# NiSi2 (fluorite): finding the pressure that gives the wanted volume per atom

At what pressure does the volume per atom of NiSi2 (fluorite) reach 12.486 Å³, within 0.030 Å³? We answer this with PBEsol calculations in GPAW 26.7.0. The calculations can be done at 0, 3, 6 and 9 GPa. No other settings are available.

At 0 GPa, the first run gives 13.121 Å³. With the value too high, we look to what we know: pressure lowers the volume per atom. This points to 6 GPa, which gives 12.677 Å³. Using a straight line through the last two runs, we expect the target near 8.6 GPa. The closest setting is 9 GPa, and it gives 12.480 Å³. Good, that is within the tolerance. No more runs are needed.